Among 13 crystals that contain aluminium, one with a shear modulus of 35.12 GPa is sought, within 3.00 GPa. The shear modulus comes from PBE runs in SIESTA, one candidate after the other.

Each candidate's formation energy is already known from earlier calculations, as listed below.

| candidate | formation energy (eV/atom) |
|---|---|
| YScAlN3 (P3m1) | -1.68 |
| TiTaAl2 (Pmmm) | -0.33 |
| AlSb (wurtzite) | -0.19 |
| Ba2NbAlO6 (Fm-3m) | -3.03 |
| AlGa2SbP2 (P3m1) | -0.34 |
| Al2CuAg2 (C2/m) | -0.05 |
| NbAlCoRu (P4mm) | -0.42 |
| AlIn (R-3m) | 0.19 |
| Ti6AlTlN2 (Fm-3m) | -0.94 |
| InAlSb2 (R3m) | -0.14 |
| Al3Co (P4/mmm) | -0.26 |
| GaAlAs2 (P3m1) | -0.43 |
| Al4Sb3As (P3m1) | -0.23 |

Earlier results for crystals that contain aluminium show that those with a higher formation energy mostly have a lower shear modulus. This guides the choice of candidate.

1. The first candidate is YScAlN3, with a shear modulus of 117.63 GPa.
2. Too high. Next comes AlIn, with a higher formation energy of 0.19 eV/atom. Result: 4.95 GPa.
3. A linear estimate from the last two results gives a formation energy of about -0.31 eV/atom. The closest remaining candidate is TiTaAl2, with -0.33 eV/atom. It gives 69.11 GPa.
4. The last two results, joined by a straight line, reach the target at a formation energy of about -0.05 eV/atom. Of those left, Al2CuAg2 (-0.05 eV/atom) is closest. It gives 25.58 GPa.
5. A straight line through the last two results puts the target at a formation energy of about -0.11 eV/atom. InAlSb2 comes nearest among those left, at -0.14 eV/atom, and gives 24.09 GPa.
6. The result for InAlSb2 moved away from the target, against the rule of thumb. So the formation energy is not all that counts. The search continues. Since the value is too low, Al3Co is tried next for its lower formation energy of -0.26 eV/atom. It gives 33.90 GPa.

This crystal meets the target of 35.12 GPa, and the search ends after six runs.